Screening of crystals that contain oxygen for a given degree of spin polarisation near the Fermi level

The aim was to find which of 8 crystals that contain oxygen has a degree of spin polarisation near the Fermi level of 45 %, within 4 %. Candidates were calculated one after another using PBEsol in SIESTA. For each candidate, the mean nearest-neighbour distance has been calculated previously. The values are collected below.

| candidate | structure | mean nearest-neighbour distance (Å) |
|---|---|---|
| CaY2CrO6 | R-3 | 2.012 |
| TiVO4 | I-4m2 | 1.910 |
| BiFeO3 | R3c | 2.027 |
| KLaRu2O6 | P4/mmm | 2.096 |
| Sr2VO4 | I4/mmm | 2.087 |
| Ba2NbFeO6 | P4/mmm | 2.141 |
| LaFe2SbO6 | R3 | 1.993 |
| TiNbSn2O6 | P4/mmm | 2.121 |

Among crystals that contain oxygen, a larger mean nearest-neighbour distance mostly goes with a lower degree of spin polarisation near the Fermi level, according to earlier results. We use this to guide the search. For the first candidate, Sr2VO4, the degree of spin polarisation near the Fermi level came out as 83 %. The value was too high. The next candidate, Ba2NbFeO6, has a larger mean nearest-neighbour distance of 2.141 Å, and it gave 42 %. It is therefore the crystal that was looked for. The search required two runs.